The task was to identify, among 11 crystals of space group I4/mmm, a crystal with a longitudinal speed of sound of 6.476 km/s ± 0.100 km/s. I calculated candidates one by one using r2SCAN in VASP 6.6.1.

The table below gives the mean nearest-neighbour distance of each candidate, taken from earlier calculations.

\begin{tabular}{lr}
\hline
candidate & mean nearest-neighbour distance (Å) \\
\hline
Ca4As2O & 2.5723 \\
ThOs2Ge2 & 2.6256 \\
VCo2Si2 & 2.3001 \\
NbAl5Ni2 & 2.4911 \\
InAu2 & 2.8190 \\
TaAl3 & 2.7113 \\
K5Sr2P3 & 3.2948 \\
Al2Cu & 2.6107 \\
Sc2FeGe2Sn4 & 2.6582 \\
WSi2 & 2.5913 \\
Sc2InN3 & 2.2370 \\
\hline
\end{tabular}

To choose among the candidates, I rely on earlier results for crystals of space group I4/mmm, which show that those with a larger mean nearest-neighbour distance mostly have a lower longitudinal speed of sound.

I began with InAu2, whose longitudinal speed of sound I calculated as 2.845 km/s.

To bring the value up, I picked Sc2InN3, with a smaller mean nearest-neighbour distance (2.2370 Å), and got 8.181 km/s.

The two latest results, joined by a straight line, point to a mean nearest-neighbour distance of roughly 2.4230 Å. I chose NbAl5Ni2, whose mean nearest-neighbour distance of 2.4911 Å is closest, and got 7.331 km/s.

Linear estimate: mean nearest-neighbour distance of about 2.7467 Å. Nearest remaining candidate: TaAl3, 2.7113 Å. Result: 6.546 km/s.

With this result inside the tolerance, I have found the crystal, after four runs.